**Picking out one of the films that contain aluminium by its electron affinity**

Goal: find a crystal among 10 films that contain aluminium with an electron affinity of 4.079 eV ± 0.040 eV. Each candidate gets its own HSE06@PBE run in GPAW. These runs start from structures that PBEsol had already relaxed. Here is the band gap for each candidate, taken from earlier calculations.

```
candidate,crystal structure,film,band gap (eV)
AlInO3(11-20),R3m,4.9 Å,2.8
AlGaInN3(11-20),P3m1,4.9 Å,1.9
GaAlN2(11-20),R3m,6.3 Å,3.3
Al7Sb2As5(110),–,"14 Å, Sb at the surface",0.9
Al2SbP(11-20),P3m1,10.2 Å,1.5
AlGaInAs3(010),Imm2,4.1 Å,2.1
AlN(10-10),wurtzite,10.8 Å,3.9
GaAlAs2(11-20),P3m1,10.0 Å,1.9
AlBPN(11-20),R3m,6.3 Å,2.3
Al2GaAs3(11-20),P3m1,10.0 Å,1.4
```

Earlier results for films that contain aluminium show that those with a larger band gap mostly have a smaller electron affinity. That guides which candidate to try.

1. AlBPN(11-20) goes first and comes out at 3.478 eV.
2. Too low. Going to a smaller band gap, I picked Al2GaAs3(11-20) (1.4 eV), which gives 4.240 eV.
3. A straight line through the last two results puts the target at a band gap of about 1.6 eV. Among the remaining candidates, Al2SbP(11-20) comes nearest, at 1.5 eV. It gives 3.764 eV.

Nothing found after three runs. The goal was 4.079 eV, and the results point to a band gap somewhere between 1.4 eV and 1.5 eV. No candidate left to try sits in that range. The nearest value came from Al2GaAs3(11-20), with 4.240 eV.